Finding the biaxial strain in the (001) plane that gives Si5Ge3 (Amm2) a wanted maximum zone-centre phonon frequency without LO shift

Using r2SCAN in VASP 6.6.1, the maximum zone-centre phonon frequency without LO shift of Si5Ge3 (Amm2) is calculated at several values of the biaxial strain in the (001) plane until it comes to 464.53 cm⁻¹, within 2.00 cm⁻¹. Only the following settings can be run: 0, +1.5, +3 and +4.5 %.

We start at +4.5 % and obtain 450.17 cm⁻¹. First run: extreme setting, value too low. Only the settings on one side remain, so +1.5 % comes next. Result: 475.54 cm⁻¹. Drawing a straight line through the last two points puts the target near +2.8 %. We run at +3 %, the closest setting, and get 464.44 cm⁻¹. Since this lies within the tolerance, the setting is accepted and the search ends.